Target formation energy for SiO2 (P6_3/mmc), varying the share of Si replaced by Ge

Target: a formation energy of -1.98 eV/atom for SiO2 (P6_3/mmc), within 0.07 eV/atom, to be reached by adjusting the share of Si replaced by Ge. Runs use r2SCAN+D3(BJ) in the unnamed code. The settings open to us are limited to 0, 25, 50, 75 and 100 %.

The first run, at 50 %, gives -2.30 eV/atom. This falls short, and the right direction is not yet known. A second run at 100 % gives -1.62 eV/atom. A straight line through the last two runs reaches the target at about 74 %. The nearest available setting is 75 %, which gives -1.95 eV/atom. This is within the tolerance, so the search ends.